Objective: the pressure at which MgAlGaO4 (R3m) has a density of 4.45 g/cm³, to within 0.01 g/cm³. Method: PBEsol as implemented in VASP. Calculations are available only at the following settings: 0, 3, 6 and 9 GPa.

At 0 GPa, the initial calculation yields 4.25 g/cm³. It is known that pressure raises the density. As the value so far is too low, the search moves to 6 GPa, which gives 4.38 g/cm³. The linear estimate is 9.2 GPa. The nearest setting, 9 GPa, is calculated next and gives 4.44 g/cm³. This lies within the tolerance, and the search ends.

The table below lists every run in the sequence in which it was carried out.

| pressure (GPa) | density (g/cm³) |
|---|---|
| 0 | 4.25 |
| 6 | 4.38 |
| 9 | 4.44 |